The question is at which biaxial strain in the (110) plane the density of Cu3AsSe4 (I-42m) reaches 5.37 g/cm³, within 0.01 g/cm³. I answer it with MACE-MPA-0 calculations in MACE. I can run the calculations only at the following settings: 0, +0.5, +1 and +1.5 %.

I begin with a run at 0 % and obtain 5.43 g/cm³.

The last run left the value too high. Given that stretching a crystal usually lowers its density, the next setting should be +1 %. With it I get 5.37 g/cm³. With this the target is met, and I close the search after two runs.